The question is at which share of Ge replaced by Si the formation energy of NiGe (Pnma) reaches -0.30 eV/atom, within 0.01 eV/atom. I answered it with PET-OMat-S calculations in UPET 0.3.1. The settings available are 0, 25, 50, 75 and 100 %. No other values can be run.

The first run, at 50 %, gives -0.36 eV/atom. This falls short of the target. To find out which way to move, the next run is at 75 %, and it comes out at -0.42 eV/atom. Drawing a straight line through the last two points puts the target near 25 %. The closest setting I can use is 25 %, and it gives -0.33 eV/atom. From the last two results, a straight line hits the target at roughly 8 %. The nearest setting, 0 %, gives -0.29 eV/atom. The result is within the tolerance around the target, which ends the search after four runs.